The strain along [100] under uniaxial stress at which SiSnC2 (P-4m2) attains a given density

For SiSnC2 (P-4m2), the aim is a density of 5.367 g/cm³, within 0.005 g/cm³, by adjusting the strain along [100] under uniaxial stress. Each run is calculated with PBE in GPAW 26.7.0. Calculations are available only at -1.6, -0.8, 0, +0.8 and +1.6 %.

The search starts at 0 %, which gives 5.381 g/cm³. The result is too high, and because stretching a crystal usually lowers its density, the search moves to +0.8 %, where the value is 5.354 g/cm³. Between the neighbouring settings 0 % and +0.8 % the value passes through the target of 5.367 g/cm³, but neither result is within the tolerance. Of the two, +0.8 % comes closest, with 5.354 g/cm³. Interpolating linearly, the target would be reached near +0.41 %.